At which strain along [110] under uniaxial stress does the density of ScIrSi3 (I4mm) reach 6.539 g/cm³, within 0.005 g/cm³? Calculations with PBEsol in GPAW 26.7.0 answer this. Calculations are available only at the following settings: 0, +1.5, +3 and +4.5 %.

At +1.5 %, the result is 6.600 g/cm³. So far the result is too high. It is known that stretching a crystal usually lowers its density. The search therefore continues with +3 % and obtains 6.569 g/cm³.

A straight line through the last two runs reaches the target at about +4.5 %. The nearest available setting is +4.5 %, which gives 6.538 g/cm³. With this value inside the tolerance, no further runs are needed.

All runs from this section are collected in the following table in the order they were carried out.

| strain (%) | density (g/cm³) |
|---|---|
| 1.5 | 6.600 |
| 3 | 6.569 |
| 4.5 | 6.538 |